Finding the thickness of a film with (10-10) faces that gives ZnS (wurtzite) the wanted band gap

Calculations with HSE06@PBE in GPAW were used to determine the thickness of a film with (10-10) faces for which ZnS (wurtzite) reaches a band gap of 3.479 eV, within 0.004 eV. Each structure was first relaxed with PBEsol, and these calculations started from the result. Calculations are available only at 6.6, 9.8, 13.1 and 16.4 Å, so the answer is limited to these settings.

Starting at 9.8 Å, we obtain 3.517 eV. This is too high, and since one run does not show which way to go, we made a second run at 13.1 Å, which gives 3.489 eV. The change was in the right direction but too small, and the next run, at 16.4 Å, goes further. It gives 3.479 eV. This lies within the tolerance around the target of 3.479 eV, so the search ends after three runs.